We search 11 crystals of space group Pmm2 for a transverse speed of sound of 3.430 km/s within 0.100 km/s, running PET-MAD-S 1.6 in UPET on one candidate after another. The following table gives the mean nearest-neighbour distance of the candidates, taken from earlier calculations.

```
candidate    mean nearest-neighbour distance (Å)
ScCuSeS                                     2.38
MgZnTeSe                                    2.56
MgHgTeSe                                    2.68
NbWSiC                                      2.31
ZnCdHg2SeS3                                 2.47
WMoSiN                                      2.27
AlInAsP                                     2.49
TaRuP2                                      2.46
Al2Ga2SbAs3                                 2.49
TaNbN2                                      2.22
B4SbAsP2                                    2.03
```

Earlier results for crystals of space group Pmm2 show that a larger mean nearest-neighbour distance mostly goes with a lower transverse speed of sound. This guides the choice of the next candidate.

1. We start with NbWSiC, which gives 3.210 km/s.
2. That is too low, so the next candidate has a smaller mean nearest-neighbour distance: TaNbN2, at 2.22 Å. It gives 4.308 km/s.
3. A straight line through the last two results puts the target at a mean nearest-neighbour distance of about 2.29 Å. The closest remaining candidate is WMoSiN, at 2.27 Å, and it gives 3.362 km/s.

The result lies within the tolerance, so this is the crystal we look for, found after three runs.